Out of 12 crystals that contain arsenic, we want the one with an effective hole mass of 0.335 mₑ, give or take 0.009 mₑ. Each candidate gets its own PW91 run in GPAW 26.7.0. The geometries here were relaxed with PBEsol first. These calculations used them as they were. We already know the band gap of each candidate from earlier calculations. Here they are.

```
candidate            band gap (eV)
Al4Ga2Sb3As3 (Pm)            0.452
AlGa2As2P (I-4m2)            1.350
Al4Ga2Sb3AsP2 (Pm)           0.400
Mg4ZnCdAs4 (Pm)              0.536
AlGaInAs3 (Imm2)             0.501
Al4Ga4As5P3 (Pm)             1.104
Al3As2P (Cmc2_1)             1.851
Al2GaInSbAs3 (Amm2)          0.494
Ga3AsP2 (P3m1)               1.264
Al2SbAs (C222)               1.151
Al4Ga2Sb3As2P (Pm)           0.378
Al2In4As5P (Cm)              0.425
```

Earlier results for crystals that contain arsenic show a pattern. Those with a larger band gap mostly have a larger effective hole mass. We use that to pick the next candidate.

We start with AlGaInAs3. Its effective hole mass comes out at 0.094 mₑ.

That's below the target. We go for a larger band gap: Al3As2P, with 1.851 eV. Result: 0.343 mₑ.

That is close enough to 0.335 mₑ. We are done after two runs.